Among 9 crystals with the zinc-blende structure, the question is which has a cohesive energy of 2.60 eV/atom, within 0.10 eV/atom. To answer it, candidates are calculated in turn with AFQMC in the unnamed code with VASP 6.6.1.

For each candidate, the volume per atom is already known from previous calculations:

```json
[
  {"candidate": "SiC", "volume per atom (Å³)": 10.359},
  {"candidate": "BAs", "volume per atom (Å³)": 13.634},
  {"candidate": "GaAs", "volume per atom (Å³)": 22.588},
  {"candidate": "BeSe", "volume per atom (Å³)": 16.914},
  {"candidate": "PbTe", "volume per atom (Å³)": 47.143},
  {"candidate": "GeC", "volume per atom (Å³)": 11.930},
  {"candidate": "CdSe", "volume per atom (Å³)": 28.090},
  {"candidate": "GaP", "volume per atom (Å³)": 20.088},
  {"candidate": "SnC", "volume per atom (Å³)": 15.892}
]
```

Within crystals with the zinc-blende structure, the cohesive energy has mostly been lower where the volume per atom is larger, according to earlier results. This rule, limited to crystals with the zinc-blende structure, steers the choice of candidates. First calculated is BeSe, and the result is 4.08 eV/atom. Because this is too high, we try GaAs, which has a larger volume per atom (22.588 Å³), and obtain 3.39 eV/atom. Joining the last two results by a straight line, the target falls at a volume per atom of roughly 29.084 Å³. Among those left, CdSe with 28.090 Å³ is nearest, and its result is 2.59 eV/atom. This is close enough to 2.60 eV/atom, so this crystal is the answer to the search.